The task is to find, among 11 crystals of three elements, the one with a maximum zone-centre phonon frequency without LO shift of 804 cm⁻¹ within 20 cm⁻¹. Calculations with PET-MAD-S 1.6 in UPET treat the candidates one by one.

For each candidate, the mean nearest-neighbour distance is already known from earlier calculations:

| candidate | structure | mean nearest-neighbour distance (Å) |
|---|---|---|
| Cd3TeS2 | P-3m1 | 2.791 |
| Ta2SiC | Pmmn | 2.245 |
| Li2MgHg | Heusler | 2.836 |
| Al4GaN5 | R-3m | 2.029 |
| AuB3As3 | Pm | 1.896 |
| K2PdF4 | P4/mmm | 2.197 |
| B5SbP4 | Imm2 | 1.984 |
| ZrMo4N5 | Immm | 2.143 |
| HfNF | P-1 | 2.057 |
| TaNbSi4 | P2 | 2.566 |
| WMoN2 | Pmm2 | 2.166 |

The search relies on a trend from earlier results for crystals of three elements: where the mean nearest-neighbour distance is larger, the maximum zone-centre phonon frequency without LO shift is mostly lower.

The search starts with Cd3TeS2, whose maximum zone-centre phonon frequency without LO shift comes out at 256 cm⁻¹. That is too low, so the next candidate has a smaller mean nearest-neighbour distance: Al4GaN5, with a mean nearest-neighbour distance of 2.029 Å. It gives 822 cm⁻¹. With this match, the search concludes after two runs.